Finding the pressure that gives YNiBi (half-Heusler) a chosen lattice thermal conductivity at 300 K

For YNiBi (half-Heusler) we are looking for the pressure that gives a lattice thermal conductivity at 300 K of 10.5 W/(m K), with a tolerance of 0.3 W/(m K). The calculations use PBEsol in VASP 6.6.1. The settings we can run are 0, 2, 4 and 8 GPa, and those are the only ones available to us.

At 0 GPa, our first calculation comes out at 8.5 W/(m K). Since the first run sat at one end of the range and its value was already too low, there is only one direction left to go. So we move to 2 GPa, which gives 9.9 W/(m K).

The direction was right, the step was too small. So we continue to 4 GPa and get 11.3 W/(m K). There is no setting left to try. Between 2 GPa and 4 GPa, which are neighbours, the result passes 10.5 W/(m K), but both runs fall outside the tolerance. We report 2 GPa as the closest, with 9.9 W/(m K), and note that a straight line between the two results gives about 2.9 GPa.